The task is to find, among 13 films that contain hafnium, a crystal with an ionisation energy of 4.93 eV to within 0.10 eV. Each candidate is calculated in turn with PBEsol in Quantum ESPRESSO 7.5. Before these calculations, the structures had been relaxed with PBE.

Values of the band gap from earlier calculations are available for all candidates and appear in the table that follows.

| candidate | crystal structure | film | band gap (eV) |
|---|---|---|---|
| Hf2SO3(100) | – | 10 Å, S at the surface | 1.970 |
| MgHf2O5(010) | Cmcm | 10.4 Å | 3.513 |
| HfO2(100) | Pca2_1 | 10.5 Å | 4.192 |
| Sr2ZrHfO6(001) | P2_1/c | 8.8 Å | 3.546 |
| Hf2SeO3(100) | – | 10 Å, Se at the surface | 0.905 |
| HfSiO4(001) | I4_1/a | 10.5 Å | 4.596 |
| HfNF(100) | Pmn2_1 | 6.6 Å | 2.165 |
| ZrHfTi2O8(100) | I-4m2 | 3.4 Å | 3.272 |
| Zr2HfO6(010) | – | 8 Å, Hf at the surface | 2.009 |
| ZrHfO4(010) | – | 10 Å, O at the surface | 3.361 |
| HfGeO4(001) | I4_1/a | 10.6 Å | 3.539 |
| ZrHfSeO3(010) | – | 10 Å, Se at the surface | 1.892 |
| Hf2Ge3O10(001) | – | 7 Å, Hf at the surface | 1.438 |

For films that contain hafnium, earlier results indicate that the ionisation energy is mostly higher where the band gap is larger, and the search made use of this.

1. The search starts with Zr2HfO6(010), for which the ionisation energy is 3.88 eV.
2. This is too low, so a crystal with a larger band gap comes next: ZrHfO4(010), whose band gap is 3.361 eV. It gives 7.07 eV.
3. From the last two results, a linear estimate suggests a band gap of about 2.454 eV. Among the remaining crystals, HfNF(100) (2.165 eV) lies nearest and gives 4.93 eV.

With 4.93 eV, HfNF(100) meets the target of 4.93 eV, and the search ends after three runs.